A survey of crystals that contain arsenic for a chosen formation energy

Out of 9 crystals that contain arsenic, we look for a crystal whose formation energy comes to −1.565 eV/atom, allowing 0.060 eV/atom. Its formation energy is computed candidate by candidate with PBE+D2 in Quantum ESPRESSO 7.5. The mean nearest-neighbour distance of every candidate is already known from earlier calculations, as the following table shows.

| candidate | structure | mean nearest-neighbour distance (Å) |
|---|---|---|
| KSr2AsI2 | P-6m2 | 3.31 |
| Ni2SbAs | P-6m2 | 2.47 |
| LiAsSe2 | P4/mmm | 2.64 |
| GaIn2AsP2 | Imm2 | 2.42 |
| KSr2AsBr2 | P-6m2 | 3.20 |
| Al3As2P | P3m1 | 2.40 |
| Al3SbAs2 | P3m1 | 2.48 |
| KSr2AsCl2 | P-6m2 | 3.13 |
| As2O3 | Fdd2 | 1.82 |

In earlier results for crystals that contain arsenic, a larger mean nearest-neighbour distance has mostly been accompanied by a lower formation energy. We use this trend to decide which of the candidates to examine.

We start with GaIn2AsP2, for which the calculation gives −0.137 eV/atom. Because the last value is too high, the next candidate should have a larger mean nearest-neighbour distance. KSr2AsI2, at 3.31 Å, is chosen and yields −1.589 eV/atom. With that, the search is over, since this crystal matches the target within the tolerance after two runs.